Which strain along [001] under uniaxial stress gives CsPbF3 (cubic perovskite) the mean nearest-neighbour distance we want?

Using PET-MAD-S 1.6 in UPET, I look for the strain along [001] under uniaxial stress at which the mean nearest-neighbour distance of CsPbF3 (cubic perovskite) equals 2.598 Å, within 0.001 Å. You can choose among -1.5, -0.75, 0, +0.75 and +1.5 %, since these are the settings at which runs can be done.

Starting at +0.75 %, I obtain 2.616 Å. The value so far is too high. Since stretching a crystal usually moves its atoms apart, I know which side to search on, and I try 0 % next. It gives 2.615 Å. I moved in the right direction but fell short, so the next run is at -0.75 %, further on. It gives 2.607 Å. The linear estimate from the last two runs is about -1.59 %. I use -1.5 %, the nearest available setting, which gives 2.599 Å. This is within the tolerance of the target, so I stop here after four runs.

All runs from this section appear in the table below, in the same order as I made them.

```
strain (%),mean nearest-neighbour distance (Å)
0.75,2.616
0,2.615
-0.75,2.607
-1.5,2.599
```